Which of 12 crystals of space group P-6m2 reaches a shear modulus of 15.65 GPa, within 1.00 GPa? Candidates are calculated one after another with PBE+D3(BJ) in VASP. Earlier calculations give the volume per atom for each candidate:

\begin{tabular}{lr}
\hline
candidate & volume per atom (Å³) \\
\hline
Mo3SnS8 & 18.342 \\
ZrMoS4 & 19.322 \\
WMoS2O2 & 14.311 \\
WSeS & 18.588 \\
AlInTe2 & 32.644 \\
GaInTeSe & 29.742 \\
Ga2SeS & 22.846 \\
HfMoS4 & 19.179 \\
TaWS4 & 18.089 \\
ReTeS & 20.189 \\
GaSe & 24.420 \\
ZrWS4 & 19.337 \\
\hline
\end{tabular}

For crystals of space group P-6m2, earlier results link a larger volume per atom to a lower shear modulus in most cases. This trend guides which candidate comes next.

The search starts with GaSe: shear modulus is 19.47 GPa. To bring the value down, GaInTeSe (volume per atom 29.742 Å³, so larger) is tried: 15.72 GPa. The target is met within the tolerance, and this crystal ends the search.